Question: which of 13 films with (001) faces that contain oxygen reaches an electron affinity of 2.1 eV, within 0.1 eV? I answer it one calculation at a time, with HSE06@PBE in GPAW. Structural relaxation was done separately, with PBEsol.

The band gap of every candidate is already known from earlier calculations. I list them here.

| candidate | crystal structure | film | band gap (eV) |
|---|---|---|---|
| Ge3Sn2O10(001) | – | 7 Å, Sn at the surface | 1.9 |
| LaNbO4(001) | I4_1/a | 8.6 Å | 6.0 |
| BaSnPbO4(001) | – | 13 Å, Pb at the surface | 3.7 |
| TaNO(001) | C2/m | 12.8 Å | 2.9 |
| Te3Se2O10(001) | – | 9 Å, Se at the surface | 3.8 |
| ZnWO4(001) | P2/c | 9.8 Å | 4.7 |
| Al2Si2O7(001) | C2/c | 4.4 Å | 5.6 |
| SrZnO2(001) | Pnma | 16.9 Å | 3.7 |
| SrO(001) | rock salt | 12.8 Å | 3.8 |
| YNbO4(001) | P2/c | 7.9 Å | 5.6 |
| Si2Te3O10(001) | – | 9 Å, Si at the surface | 4.9 |
| MgTa2O6(001) | P4_2/mnm | 4.6 Å | 3.7 |
| Hf3Si2O10(001) | – | 8 Å, Si at the surface | 5.3 |

My choice follows earlier results for films with (001) faces that contain oxygen, in which the electron affinity is mostly smaller where the band gap is larger.

First candidate: TaNO(001). Result: 3.9 eV. The result is above the target, so the next pick has a larger band gap. That is ZnWO4(001), with 4.7 eV, and it gives 4.3 eV. The result for ZnWO4(001) moved away from the target, against the rule of thumb. So the band gap is not all that counts. I continue. Since the value lies above the target, we take LaNbO4(001), whose band gap is larger at 6.0 eV. Its result is 2.0 eV. So this is the one, and I stop here.